### Screening films with (001) faces for a target ionisation energy

The target is an ionisation energy of 4.18 eV, within 0.20 eV, among 14 films with (001) faces. We evaluate the candidates singly with SCAN in VASP 6.6.1. The structures come from a prior relaxation with PBEsol. Each candidate already has a calculated band gap, shown in the table.

```
candidate,crystal structure,film,band gap (eV)
RbBr(001),rock salt,10.2 Å,5.0
PtP2(001),Pa-3,5.7 Å,0.6
YNbO4(001),P2/c,5.3 Å,4.6
Sc3Al2N5(001),Immm,15.2 Å,1.0
MgO(001),rock salt,12.6 Å,4.3
Ti3SO5(001),–,"14 Å, S at the surface",2.3
Zn2Te3O8(001),C2/c,11.5 Å,3.6
SnTe(001),rock salt,15.7 Å,0.2
MgTa2O6(001),P4_2/mnm,18.4 Å,3.1
KF(001),rock salt,10.6 Å,6.0
MnWO4(001),P2/c,10.0 Å,1.5
LaY2N3(001),–,"15 Å, La at the surface",0.5
KI(001),rock salt,14.0 Å,4.7
LuVO4(001),I4_1/a,11.0 Å,2.9
```

The search draws on earlier results for films with (001) faces, in which the ionisation energy is mostly higher where the band gap is larger.

We begin with MgO(001), which gives 5.50 eV. Since the value lies above the target, we choose a smaller band gap and calculate LuVO4(001) (2.9 eV), which gives 7.76 eV. Contrary to the rule of thumb, LuVO4(001) takes the value further from the target. The band gap alone does not decide the outcome, and we continue. Since the value lies above the target, we choose a smaller band gap and calculate SnTe(001) (0.2 eV), which gives 4.04 eV. With this result the search finds its crystal and stops after three runs.